# Selecting one of the silver-doped crystals by change in volume per atom

Using GPAW with PBE, the change in volume per atom is calculated for candidates from 10 silver-doped crystals, one at a time, until one reaches 2.2 % within 0.1 %.

Earlier calculations give the following values of distance to the site's neighbours for the candidates.

```
candidate,crystal structure,defect,mean distance to neighbours (Å)
CuAu,P4/mmm,"Ag-doped, cell of 32 atoms",2.839
Cu2ZnSnSe4,I-42m,"Ag-doped, cell of 32 atoms",2.618
SnPb5Se6,P2/m,"Ag-doped, cell of 24 atoms",2.948
SiGeO4,Cmmm,"Ag-doped, cell of 24 atoms",2.035
LiBC,P6_3/mmc,"Ag-doped, cell of 54 atoms",2.483
Al4CuIr,I422,"Ag-doped, cell of 24 atoms",2.682
MgAl2Ir,Heusler,"Ag-doped, cell of 32 atoms",2.663
CuTe2,Pa-3,"Ag-doped, cell of 24 atoms",2.913
CuInS2,I-42d,"Ag-doped, cell of 32 atoms",2.532
Au2Pb,cubic Laves,"Ag-doped, cell of 24 atoms",2.855
```

Previous results show a tendency, within silver-doped crystals, for a larger distance to the site's neighbours to go with a smaller change in volume per atom. This informs the order in which candidates are examined.

Starting with Ag-doped Cu2ZnSnSe4 gives a change in volume per atom of 1.6 %. The result lies below the target. The next choice, Ag-doped LiBC, has a smaller distance to the site's neighbours of 2.483 Å and gives 2.2 %. This meets the target of 2.2 % to within tolerance, and the search among the crystals ends.